Of 14 crystals that contain gallium, the aim was to identify one with a minimum direct gap of 3.699 eV, to within 0.100 eV. The minimum direct gap was obtained with PW91 in PySCF 2.15.1, candidate by candidate. Relaxation of the crystal structures had been carried out beforehand with PBEsol. The search made use of the mean atomic mass, known for every candidate, as listed in the following table.

| candidate | structure | mean atomic mass (u) |
|---|---|---|
| YGaP2 | P3m1 | 55 |
| ScAl2GaN4 | P-42m | 28 |
| GaCuTe2 | I-42d | 97 |
| GaBiS3 | R3c | 75 |
| Al2GaN3 | P3m1 | 28 |
| AlGaSbP | Pmm2 | 62 |
| YAl2GaN4 | P-42m | 34 |
| Sr2GaSbO6 | Fm-3m | 46 |
| GaInP2 | P3m1 | 62 |
| Ga3AlAs4 | P3m1 | 67 |
| GaAl3N4 | Pm | 26 |
| GaAs | wurtzite | 72 |
| Al3GaSb4 | P-43m | 80 |
| GaAlN2 | P-4m2 | 31 |

Among crystals that contain gallium, earlier results had shown that a higher mean atomic mass was mostly accompanied by a smaller minimum direct gap. I used this to choose the next candidate.

The calculation for Al2GaN3, the first candidate, gave 3.046 eV. The value fell short of the target, and GaAl3N4, whose mean atomic mass of 26 u was lower, was calculated next. It gave 3.689 eV. The search therefore ended with this crystal, which came within the tolerance of the target.